Using PBEsol in VASP 6.6.1, we search for the strain along [010] under uniaxial stress that gives MnCu3 (Cmmm) a transverse strain of 0.674 %, within 0.060 %. The choice is limited to -1.5, -0.75, +0.75 and +1.5 %, because runs were possible only at these settings.

We start at +0.75 %, which gives -0.297 %.

Up to this point the value was too low. It is known that a crystal that is stretched in one direction usually shrinks across it, so the search moved to -1.5 % and obtained 0.638 %.

The result lies close enough to 0.674 % to count as a match, and the search stopped here.